Target: a shortest interatomic distance of 2.89 Å for InSb (zinc blende), within 0.01 Å. To get there, the pressure is changed and each run is calculated in the unnamed plane-wave code with r2SCAN. The available settings are -2, -1, 0, 0.9, 4.5, 9, 15, 22.5 and 30 GPa, and no others can be run.

First run at 0 GPa: 2.84 Å. Pressure usually brings the atoms closer together. With the value too low, that points to -1 GPa as the next setting. Result: 2.86 Å. Straight-line estimate: -2.50 GPa. The run at -2 GPa, nearest to it, yields 2.89 Å. Close enough to 2.89 Å. Stopped after three runs.